**A screen of single layers by electron affinity**

To find a crystal with an electron affinity of 3.808 eV, within 0.030 eV, candidates from a set of 8 single layers are calculated one by one. The calculations use PBEsol in CP2K. The calculations use structures that had first been relaxed with PBE. Previous calculations provide the band gap of each candidate. They are summarised in the table below.

```
candidate,band gap (eV)
Sb2SeS2,1.7
As2SeS2,1.9
Zr2TeSe3,0.2
WS2,1.8
PtS2,1.7
ZrSnF6,5.0
Bi2SeS2,1.2
P2SeS2,2.1
```

Among single layers, earlier results suggest that the electron affinity mostly falls as the band gap rises. The search uses this to choose the next candidate. The first candidate is PtS2, and its electron affinity comes out as 4.547 eV. That is above the target. The next candidate therefore has a larger band gap: P2SeS2, at 2.1 eV, which gives 3.835 eV. This crystal meets the target of 3.808 eV, which ends the search.